We next determine the share of Cr replaced by Mo that gives Cr (bcc) a maximum zone-centre vibration frequency of 285.9 cm⁻¹, within 2.0 cm⁻¹, through a series of PET-OMAD-S calculations in UPET 0.3.1. Runs are available at 0, 25, 50, 75 and 100 % and at no other settings.

Our first calculation was done at 100 %. It yields 218.7 cm⁻¹. Because the first run was already at a limit of the range and came out too low, the remaining choices all fall on one side. 50 % was next in line and produced 277.1 cm⁻¹. The result moved toward the target without reaching it, so the next run goes further, to 0 %. It yields 290.0 cm⁻¹. The linear estimate based on the last two runs is about 16 %. Running at 25 %, the nearest setting on offer, gives 281.2 cm⁻¹. The target of 285.9 cm⁻¹ is bracketed by the results for 0 % and 25 %, adjacent settings, but both miss the tolerance. The best available choice is 0 %, giving 290.0 cm⁻¹. Drawing a straight line between the two results, the target would be reached at about 12 %.